## A worked search: matching a target effective electron mass among crystals of space group Cm

Here we search 9 crystals of space group Cm for one with an effective electron mass of 0.164 mₑ, with a tolerance of 0.020 mₑ. Each step is an LDA calculation in CP2K for a single candidate. The geometry of each crystal comes from an earlier relaxation with PBEsol, a separate method. The table below lists the band gap of each candidate, taken from earlier calculations.

```
candidate  band gap (eV)
MgZnCdO3            0.72
AlGa2InO6           2.20
YSc2In3N6           1.35
AlIn2N3             0.64
AlGa5As6            0.36
YSc2Al3N6           0.83
MnCd2Te3            1.12
Sc3AlInN5           1.06
YSc2Ga3N6           1.37
```

Earlier results for crystals of space group Cm show that those with a larger band gap mostly have a larger effective electron mass. We can use this to guide our choice.

The first candidate is YSc2Ga3N6, and its effective electron mass comes out as 0.512 mₑ. The result is above the target. Following the rule of thumb, we move to a smaller band gap and choose AlIn2N3 (0.64 eV), which gives 0.102 mₑ. From a linear estimate through the last two points, the target lay near a band gap of 0.75 eV. The nearest candidate left was MgZnCdO3, with 0.72 eV. Its result was 0.160 mₑ. We are now close enough to the target of 0.164 mₑ, and this crystal is the one we wanted.